# Identification of a crystal with a given ionisation energy among films with (010) faces

Among 11 films with (010) faces, one is sought whose ionisation energy equals 4.80 eV to within 0.10 eV. Candidates are calculated in turn with r2SCAN, using GPAW 26.7.0. Earlier calculations provide the band gap for every candidate. These values are given in the following table.

```
candidate	crystal structure	film	band gap (eV)
Na3In2CoO6(010)	C2/m	14.1 Å	1.12
Al2InSb3(010)	Imm2	20.2 Å	0.86
HfTiO4(010)	P2_12_12	5.1 Å	3.38
CaF2(010)	Pmc2_1	16.7 Å	6.52
ZrGeO4(010)	P2_1/c	9.3 Å	3.49
AlGa2As3(010)	Cmc2_1	3.5 Å	2.46
PbTe(010)	NiAs type	11.6 Å	0.63
In3SbAsP(010)	Cm	4.4 Å	1.77
SiGe3(010)	Imm2	13.1 Å, H-capped	0.71
Al4Sb2AsP(010)	Cm	10.4 Å	0.81
B3SbAs2(010)	Imm2	10.5 Å	0.21
```

For films with (010) faces, previous results indicate that the ionisation energy is mostly higher where the band gap is larger. The choice of the next candidate is based on this trend. The search begins with Al2InSb3(010). Its ionisation energy is calculated to be 4.95 eV. As the result exceeds the target, the next candidate should have a smaller band gap. PbTe(010), with 0.63 eV, gives 4.83 eV. This crystal is the one sought, and the search concludes after two runs.